**The Young's modulus of crystals with the half-Heusler structure that contain silicon: a targeted search**

The target is a Young's modulus of 222.26 GPa, within 4.00 GPa, among 8 crystals with the half-Heusler structure that contain silicon. The Young's modulus is obtained for one candidate at a time from LDA calculations in Quantum ESPRESSO 7.5.

The following table lists the formation energy of the candidates, taken from earlier calculations.

| candidate | formation energy (eV/atom) |
|---|---|
| PtIrSi | -0.6956 |
| CoPtSi | -0.5796 |
| PtRhSi | -0.8330 |
| TiNiSi | -0.8439 |
| VRuSi | -0.2468 |
| RuWSi | -0.1716 |
| RuMoSi | -0.2396 |
| NbRuSi | -0.3246 |

Earlier results for crystals with the half-Heusler structure that contain silicon show that those with a higher formation energy mostly have a lower Young's modulus. This guides the choice of candidates.

The search begins with PtIrSi, which gives 271.71 GPa. As the value exceeds the target, the next candidate is chosen with a higher formation energy. This is NbRuSi (-0.3246 eV/atom), which yields 157.43 GPa. A straight line through the last two results puts the target at a formation energy of about -0.5351 eV/atom. Of the remaining candidates, CoPtSi comes nearest (-0.5796 eV/atom), and it gives 221.02 GPa. Having reached the target after three runs, the search ends with this crystal.